This section searches 12 crystals of two elements for a volume per atom of 11.48 Å³, within 1.00 Å³. Each candidate is calculated in turn with PBE in VASP 6.6.1. The mean atomic mass is known for all candidates. The table lists it.

| candidate | structure | mean atomic mass (u) |
|---|---|---|
| Co2Si | P-62m | 49 |
| Li2Cd | Fd-3m | 42 |
| Sb2Se3 | Cmmm | 96 |
| Tl2Se | antifluorite | 163 |
| ZrC2 | Cmcm | 38 |
| AsH3 | ReO3 type | 19 |
| Si3B4 | P-43m | 18 |
| Sr2Br3 | Pm-3m | 83 |
| BaH | P1 | 69 |
| MgS | zinc blende | 28 |
| Sr2Sc | cubic Laves | 73 |
| Sn2P | C2/m | 89 |

Within crystals of two elements, the volume per atom is mostly larger where the mean atomic mass is higher. This rule from earlier results directs the search.

Candidate 1 is Sr2Sc, with a volume per atom of 42.49 Å³.

The target is lower than this. A lower mean atomic mass is needed. AsH3, with 19 u, yields 11.91 Å³.

AsH3 gives 11.91 Å³, close enough to 11.48 Å³. No further candidate is needed.